Among 8 films with (11-20) faces, we want the one that reaches an electron affinity of 3.082 eV, within 0.030 eV. We compute the electron affinity with PBE0@PBE in GPAW, one crystal after another. We don't relax the structures in these runs. That step uses PBEsol, a different method, and happens first.

From earlier calculations we already have the band gap of each candidate, and we put them in a table.

```
candidate	crystal structure	film	band gap (eV)
Zn3Hg2TeS4(11-20)	–	8 Å, Te at the surface	3.08
TaAgO3(11-20)	R-3c	8.2 Å	4.31
CdS(11-20)	wurtzite	4.1 Å	4.03
AlP(11-20)	wurtzite	9.7 Å	3.26
Li2TaNbO6(11-20)	R-3	5.2 Å	6.06
CdSe(11-20)	wurtzite	8.6 Å	3.06
AlBAs2(11-20)	R3m	9.2 Å	1.60
BeCdSeS(11-20)	R3m	5.8 Å	3.90
```

Earlier results for films with (11-20) faces show that those with a larger band gap mostly have a smaller electron affinity. We use that to pick which candidate to try. We start with AlP(11-20), and its electron affinity comes out at 3.368 eV. That is too high, so we pick a crystal with a larger band gap: CdS(11-20), at 4.03 eV, which gives 3.159 eV. If we draw a straight line through the last two points, the target sits near a band gap of 4.31 eV. The closest remaining candidate is TaAgO3(11-20), at 4.31 eV, and it gives 3.060 eV. This crystal fits 3.082 eV, and the search ends here after three runs.